Calculations with SevenNet-0 in SevenNet are used to find, among 11 crystals that contain aluminium, a crystal with a shear modulus of 36.0 GPa, within 3.0 GPa. The candidates are treated one at a time. The formation energy of each candidate is known from earlier calculations and is listed in the following table.

```
candidate    structure  formation energy (eV/atom)
AlCoRh2          P-3m1                     -0.2717
Ti3Al8W           Amm2                     -0.4064
Al2GaBSb4         P3m1                      0.0923
BaHfAl2O6       P4/mmm                     -2.8763
ScZnAlO4           R3m                     -2.7772
LuAlGa2O6           R3                     -2.5751
AlGa9In2N12         Cm                     -0.4678
Al4As3P          Pm-3m                     -0.2563
ScAlBi2O6           R3                     -2.2645
YScAl2O6            R3                     -3.2818
Li3AlGa2O6        C2/m                     -2.2461
```

As earlier results for crystals that contain aluminium show, those with a higher formation energy mostly have a lower shear modulus, and this relationship informs the order in which candidates are examined.

1. As the first candidate, Al2GaBSb4 is calculated, yielding a shear modulus of 14.3 GPa.
2. This value is too low, so a crystal with a lower formation energy is considered next: AlGa9In2N12, whose formation energy is -0.4678 eV/atom. It gives 81.1 GPa.
3. Linear estimation from the two latest results indicates a formation energy of about -0.0896 eV/atom. Of those remaining, Al4As3P (-0.2563 eV/atom) is the nearest, and it gives 39.5 GPa.

Judging from the results and the rule that guided the search, the wanted crystal should have a formation energy between -0.2563 eV/atom and 0.0923 eV/atom. Since no untried candidate falls in this range, the search stops at this point. In all, three runs were made. The closest was Al4As3P, at 39.5 GPa, compared with a target of 36.0 GPa.